Using MACE-MPA-0 in MACE 0.3.16, I look for the biaxial strain in the (001) plane at which the volume per atom of Al (fcc) equals 16.550 Å³, within 0.030 Å³. Keep in mind that the calculations cover just -1, 0, +1 and +2 %. Values in between were not computed.

I start at 0 % and get 16.469 Å³. The value so far is too low. Since stretching a crystal usually gives it more volume, I know which side to search on, and I try +1 % next. It gives 16.611 Å³. The search ends without a match. The target of 16.550 Å³ lies between the results for 0 % and +1 %, which are neighbours, yet both miss the tolerance. I report +1 % as the closest, with 16.611 Å³. Interpolating linearly between the two gives about +0.6 %.